At which strain along the line at right angles to a shortest lattice vector under uniaxial stress does the electron affinity of WMoSe4 (single layer) come to 3.79 eV, within 0.01 eV? This was determined from PBEsol calculations performed in Quantum ESPRESSO. Runs are available at 0, +1.2, +2.4 and +3.6 % and at no other settings.

The first run was performed at 0 % and gave 3.69 eV.

An extreme setting was used for the first run, and its value fell short of the target. The remaining candidates therefore all lay to one side of it. Moving to +1.2 % gave 3.73 eV.

The value moved towards the target without reaching it. A further calculation at +2.4 % returned 3.79 eV.

With this value inside the tolerance, the search was concluded.

The table below lists all runs described above in the order in which they were carried out.

| strain (%) | electron affinity (eV) |
|---|---|
| 0 | 3.69 |
| 1.2 | 3.73 |
| 2.4 | 3.79 |